The question is at which strain along [0001] under uniaxial stress the minimum direct gap of ZnSnO3 (R3c) reaches 1.19 eV, within 0.01 eV. I answer it with PBEsol calculations in GPAW. I took the crystal structures from a previous relaxation with r2SCAN. My calculations are restricted to the settings 0, +0.75, +1.5 and +2.25 %, so I cannot evaluate any value in between.

I start at 0 %. The result is 1.22 eV. The first run, at the extreme end of the available settings, gave a result that was too high, so only the settings on one side of it remain. I continue with +1.5 %, which gives 1.15 eV.

From a straight line through the last two results, I expect the target near +0.64 %. At +0.75 %, the nearest setting I can use, the result is 1.19 eV. This is close enough to 1.19 eV, so no further run is needed.